We seek the pressure at which YScAlN3 (Imm2) has a volume per atom of 10.998 Å³, within 0.030 Å³. The calculations use PBEsol in Quantum ESPRESSO 7.5. We can run the calculation at 0, 4, 8 and 12 GPa, and at no other setting.

At 0 GPa, the first run yields 11.437 Å³.

The value so far is too high. We know that pressure lowers the volume per atom. The next setting is therefore 4 GPa. It gives 11.217 Å³.

A straight line through the last two runs reaches the target at about 8.0 GPa. The nearest available setting is 8 GPa. It gives 11.016 Å³.

This is close enough. The search is complete after three runs.